## Selecting a crystal with a target band gap from crystals of space group Pm that contain bromine

The aim is to identify, among 8 crystals of space group Pm that contain bromine, one with a band gap of 3.0 eV within 0.1 eV, and to this end the candidates are calculated one at a time with PBEsol in Quantum ESPRESSO.

The table below lists the candidates together with their mean atomic mass, which is already known.

\begin{tabular}{lr}
\hline
candidate & mean atomic mass (u) \\
\hline
CsRb3Pb4Br12 & 108.85 \\
La2Br3Cl3 & 77.99 \\
Li4H8I2BrClO4 & 23.45 \\
La2C2BrN4Cl & 47.32 \\
Li4H8IBr2ClO4 & 21.10 \\
AlInPBr & 63.17 \\
Li4H8Br3ClO4 & 18.75 \\
Cs3RbPb4Br12 & 113.59 \\
\hline
\end{tabular}

For crystals of space group Pm that contain bromine, earlier results indicate that a higher mean atomic mass mostly comes with a smaller band gap. This relation is used to direct the search. Starting with Li4H8Br3ClO4, the calculation gives a band gap of 4.6 eV. Because the value exceeds the target, La2Br3Cl3 is tried next, since its mean atomic mass of 77.99 u is higher. It returns 3.5 eV. A straight line through the last two results puts the target at a mean atomic mass of about 104.92 u. Among the remaining candidates, CsRb3Pb4Br12 comes nearest, with 108.85 u, and it gives 2.7 eV. Across the three runs carried out, no crystal met the requirement. The guiding rule and the values already obtained indicate that the desired mean atomic mass should lie between 77.99 u and 108.85 u, and because none of the untried candidates falls inside these bounds, the search was brought to an end. The nearest value was found for CsRb3Pb4Br12, namely 2.7 eV.